The question is which of 16 crystals that contain strontium has a minimum direct gap of 3.81 eV, within 0.20 eV. The minimum direct gap is calculated with PBE0 in VASP 6.6.1, one candidate after the other. The structures used here come from an earlier relaxation with PBE.

Candidates and their known mean atomic mass:

```
candidate           structure  mean atomic mass (u)
SrLi3ScTe4              P-43m                 73.76
Sr2HfTiO6                Amm2                 49.76
BaSrTi2O6               Fm-3m                 41.67
BaSrTi2O6                P4mm                 41.67
SrTiO3       cubic perovskite                 36.70
Sr3HfTi2O9             P4/mmm                 45.41
K5Sr2Bi3               I4/mmm                 99.77
Sr3SnO                  Pm-3m                 79.51
Ba3Sr3Sn2S2             P-4m2                 97.64
BaSrHf2O6              P4/mmm                 67.79
BaSrZrSnO6              F-43m                 53.09
SrCaTi2O6                Cmcm                 31.94
Sr2TiSnO6               Fm-3m                 43.78
SrTiO3               P6_3/mmc                 36.70
K5Sr2As3               I4/mmm                 59.55
SrCa2F6                I4/mmm                 31.31
```

For crystals that contain strontium, earlier results link the two properties. Those with a higher mean atomic mass mostly have a smaller minimum direct gap. The next candidate is chosen on this basis. The search begins with BaSrZrSnO6, which gives 6.44 eV. The result is above the target. Next is Sr3SnO, whose mean atomic mass is higher, at 79.51 u. It gives 0.34 eV. By a straight line through the last two points, the target lies at a mean atomic mass near 64.48 u. We pick BaSrHf2O6, with 67.79 u. It gives 6.20 eV. A straight line through the last two results points to a mean atomic mass of about 72.57 u. So SrLi3ScTe4, with 73.76 u, is next. This gives 3.66 eV. The search is complete. This is the crystal it was looking for.